# Electron affinity across films with (001) faces: search for a target value

The task was to identify, among 14 films with (001) faces, a crystal with an electron affinity of 3.53 eV ± 0.08 eV. I calculated candidates one by one using PBE in GPAW 26.7.0. I start from the mean nearest-neighbour distance of the candidates, which earlier calculations have already determined. The values are listed below.

| candidate | crystal structure | film | mean nearest-neighbour distance (Å) |
|---|---|---|---|
| MgTi2O5(001) | Cmcm | 5.1 Å | 1.826 |
| GeSnO4(001) | P2/c | 5.1 Å | 1.819 |
| GaAs(001) | Pa-3 | 7.1 Å | 2.468 |
| SiO2(001) | rutile | 6.7 Å | 1.726 |
| AgCl(001) | rock salt | 16.9 Å | 2.788 |
| K3Ag2F5(001) | – | 14 Å, Ag at the surface | 2.548 |
| ZnP2O6(001) | C2/c | 9.5 Å | 1.586 |
| PtBiTe(001) | P2_13 | 6.8 Å | 2.709 |
| SrI2(001) | Pnma | 12.8 Å | 3.234 |
| KF(001) | rock salt | 5.4 Å | 2.653 |
| MgC2(001) | I4/mmm | 14.1 Å | 1.571 |
| MgTe(001) | – | 12 Å, Te at the surface | 2.878 |
| MgGeO3(001) | C2/m | 11.8 Å | 1.885 |
| KNa2I3(001) | – | 11 Å, Na at the surface | 3.325 |

Earlier results for films with (001) faces show that those with a larger mean nearest-neighbour distance mostly have a smaller electron affinity. I use this to guide the choice. I started with MgC2(001) and obtained 4.53 eV. The result is above the target. Next came MgGeO3(001), with a larger mean nearest-neighbour distance of 1.885 Å, which gave 4.49 eV. To bring the value down, I picked GaAs(001), with a larger mean nearest-neighbour distance (2.468 Å), and got 3.93 eV. From a straight line through the last two results, the target lies at a mean nearest-neighbour distance of about 2.884 Å. The run for MgTe(001), the nearest remaining candidate at 2.878 Å, gave 4.28 eV. Contrary to the rule of thumb, MgTe(001) lies further from the target. The mean nearest-neighbour distance is evidently not all that counts, and I went on with further candidates. Since the value exceeds the target, I took SrI2(001), whose mean nearest-neighbour distance is larger at 3.234 Å. The result was 3.48 eV. This is the crystal the search was meant to find, and no further candidates need checking.